Using rev-vdW-DF2 in VASP 6.6.1, I searched 13 crystals of two elements for a mean nearest-neighbour distance of 1.960 Å, within 0.030 Å, one calculation at a time. The mean atomic mass is already known for all candidates, as listed here:

| candidate | structure | mean atomic mass (u) |
|---|---|---|
| TeCl4 | I4_1/amd | 53.88 |
| MoCl6 | Im-3m | 44.09 |
| AlSe | P6_3/mmc | 52.98 |
| SiC | R3m | 20.05 |
| CuBr2 | C2/m | 74.45 |
| Sc2Al | P6_3/mmc | 38.96 |
| SrO | P4/nmm | 51.81 |
| TiO2 | P4_2/mnm | 26.62 |
| GaTe | C2/m | 98.66 |
| Sb2S3 | R-3m | 67.94 |
| HfSe2 | R-3m | 112.14 |
| ZnO | P4/mmm | 40.69 |
| PdBr2 | C2/c | 88.74 |

To pick the next candidate, I leaned on a pattern seen in earlier results for crystals of two elements: where the mean atomic mass is higher, the mean nearest-neighbour distance is mostly larger as well. I started with HfSe2, which gives 2.675 Å. The value is too high, so the next candidate has a lower mean atomic mass: SrO, at 51.81 u, giving 2.452 Å. Since the value is too high, I chose SiC, with a mean atomic mass of 20.05 u, which is lower. The result is 1.817 Å. Fitting a straight line to the last two results suggests a mean atomic mass of about 27.20 u. The nearest remaining candidate, TiO2 with 26.62 u, gives 1.957 Å. That value is what I was looking for, so the search ends with this crystal.